Effect of pressure on the density of In2Pt10CS (Pmmm), with a target value in view

I search for the pressure that brings the density of In2Pt10CS (Pmmm) to 16.911 g/cm³ ± 0.030 g/cm³, calculating with PBE in VASP. I can run calculations only at the following settings: 0, 1.5, 3 and 6 GPa.

At 0 GPa, the result is 16.734 g/cm³. So far the result is too low. Because pressure raises the density, the next run used 3 GPa. It gives 16.989 g/cm³.

From a straight line through the last two points, the target lies at roughly 2.1 GPa. I use 1.5 GPa and get 16.864 g/cm³. The search ends without a match. Results for 1.5 GPa and 3 GPa, adjacent settings, fall on either side of 16.911 g/cm³, and both are outside the tolerance. 1.5 GPa comes closest at 16.864 g/cm³. Interpolating linearly between them, I estimate the target setting at about 2.1 GPa.